### Crystals of three elements: search for a given formation energy

To find which of 9 crystals of three elements reaches a formation energy of -2.3880 eV/atom within 0.0900 eV/atom, we ran LDA calculations in CP2K, one candidate at a time. Earlier calculations had given the volume per atom for every candidate, as shown in the following table.

| candidate | volume per atom (Å³) |
|---|---|
| InNi2Ag (Heusler) | 13.71 |
| Sb4TeSe5 (Cm) | 26.65 |
| Mg3ZnTe4 (P-43m) | 31.55 |
| GaCuO2 (P4mm) | 11.58 |
| MgZnO2 (P3m1) | 11.63 |
| AlGa3O6 (R3) | 9.25 |
| MgZn2O3 (Cm) | 11.60 |
| Zr2TiO6 (P-3m1) | 10.01 |
| B4AsP3 (R3m) | 11.78 |

Earlier results for crystals of three elements showed that those with a larger volume per atom mostly have a higher formation energy. This guided the choice of candidates.

1. The first candidate was GaCuO2, and its formation energy came out as -0.9240 eV/atom.
2. This was too high, so a crystal with a smaller volume per atom came next: AlGa3O6, whose volume per atom is 9.25 Å³. It gave -2.4396 eV/atom.

This was the crystal we were looking for, so the search ended after two runs.